**Matching a target effective hole mass among crystals of three elements**

The question was which of 14 crystals of three elements had an effective hole mass of 1.95 mₑ, within 0.10 mₑ. The effective hole mass was calculated for one candidate at a time with mBEEF in VASP 6.6.1.

Below, each candidate is listed with its band gap, taken from earlier calculations.

```json
[
  {"candidate": "TiRhAs", "structure": "half-Heusler", "band gap (eV)": 1.1},
  {"candidate": "ZnBeS2", "structure": "I-42d", "band gap (eV)": 4.0},
  {"candidate": "MgV2O6", "structure": "C2/m", "band gap (eV)": 2.8},
  {"candidate": "Li4SnO4", "structure": "Cmcm", "band gap (eV)": 3.4},
  {"candidate": "GdGaO3", "structure": "cubic perovskite", "band gap (eV)": 2.3},
  {"candidate": "InAsF6", "structure": "R-3", "band gap (eV)": 4.0},
  {"candidate": "Ca2AuN", "structure": "R3m", "band gap (eV)": 0.9},
  {"candidate": "NaLi2As", "structure": "Heusler", "band gap (eV)": 1.8},
  {"candidate": "ZnSiO3", "structure": "R3c", "band gap (eV)": 4.6},
  {"candidate": "NaLi2P", "structure": "Heusler", "band gap (eV)": 2.2},
  {"candidate": "ScPdAs", "structure": "half-Heusler", "band gap (eV)": 0.6},
  {"candidate": "LiAlS2", "structure": "P6_3/mmc", "band gap (eV)": 2.7},
  {"candidate": "Sr2MgS3", "structure": "P-3m1", "band gap (eV)": 3.3},
  {"candidate": "KInSe2", "structure": "R-3m", "band gap (eV)": 1.8}
]
```

Earlier results for crystals of three elements showed that those with a larger band gap mostly had a larger effective hole mass, and this guided the choice of candidates.

1. The calculation for ScPdAs, the starting candidate, gave 0.18 mₑ.
2. A candidate with a larger band gap was needed because the result was too low. GdGaO3, with 2.3 eV, gave 0.73 mₑ.
3. Since the value fell short of the target, the next candidate was Li4SnO4, with a larger band gap of 3.4 eV. Its result was 1.74 mₑ.
4. The result was too low, so a crystal with a larger band gap was taken next: ZnBeS2, whose band gap is 4.0 eV. It gave 0.64 mₑ.
5. For ZnBeS2, the result departed from the target in spite of its band gap, so the rule of thumb did not fully hold. To raise the value, ZnSiO3 was calculated next, its band gap being 4.6 eV and thus larger. The result was 1.99 mₑ.

This crystal matched the target of 1.95 mₑ, and the search was ended after five runs.